The task is to find, among 14 crystals that contain nickel, one whose volume per atom is 15.4 Å³ within 0.4 Å³. The volume per atom comes from PBE calculations in VASP, run for one candidate at a time. The table below gives the known mean atomic mass of each candidate.

| candidate | mean atomic mass (u) |
|---|---|
| CaZn3Ni2 (P6/mmm) | 58.9 |
| CoNiRuGe6 (Imm2) | 72.7 |
| TiNiSi (Pnma) | 44.9 |
| Na3Er3NiAs4 (P6_3mc) | 84.5 |
| Pr3Ni2Au6Ge3 (Pnnm) | 138.6 |
| Sm2Fe4NiB4 (C2/m) | 56.9 |
| CoNi2RuSi4 (Pm) | 48.7 |
| Ti2V2NiSi3 (Pm) | 42.6 |
| CoNiB2 (Pmc2_1) | 34.8 |
| CrNiP8 (P-31c) | 35.8 |
| Al5CoNi2PtRu (Amm2) | 60.7 |
| BaNiCuAs2 (I-4m2) | 81.9 |
| Li2Cd4NiPt (R-3m) | 89.7 |
| Tb6Ni2Sn (Immm) | 132.2 |

Earlier results for crystals that contain nickel show that those with a higher mean atomic mass mostly have a larger volume per atom. That guides the choice of the next candidate.

The search begins with Sm2Fe4NiB4, which gives 12.4 Å³.

The last result lies below the target. Going to a higher mean atomic mass, the choice is BaNiCuAs2 with 81.9 u, giving 20.8 Å³.

From the last two results, the linear estimate is a mean atomic mass of about 65.8 u. Among those left, Al5CoNi2PtRu is nearest with 60.7 u. It gives 12.9 Å³.

Linearly, the last two results point to a mean atomic mass near 67.4 u. The next candidate is CoNiRuGe6, whose mean atomic mass of 72.7 u is nearest, and it gives 16.2 Å³.

No hit this time. The computed values point to a mean atomic mass between 60.7 u and 72.7 u for the crystal we are after, and no remaining candidate sits in that range. CoNiRuGe6 came closest with 16.2 Å³.